To find the biaxial strain in the (001) plane at which CrW3C2N2 (Fmm2) has a volume per atom of 9.875 Å³ within 0.020 Å³, runs at several settings are calculated with SevenNet-0 in SevenNet. Calculations are available only at -2.4, -1.2, 0, +1.2 and +2.4 %.

A first run at 0 % yields 10.095 Å³. So far the value is too high. It is known that stretching a crystal usually gives it more volume, and this points to -1.2 % as the next setting. The calculation there gives 9.984 Å³. Drawing a straight line through the last two results puts the target near -2.4 %. The run is made at -2.4 %, the nearest available setting, and gives 9.874 Å³. Since the value is now within the tolerance, no further runs are needed. The search took three runs in all.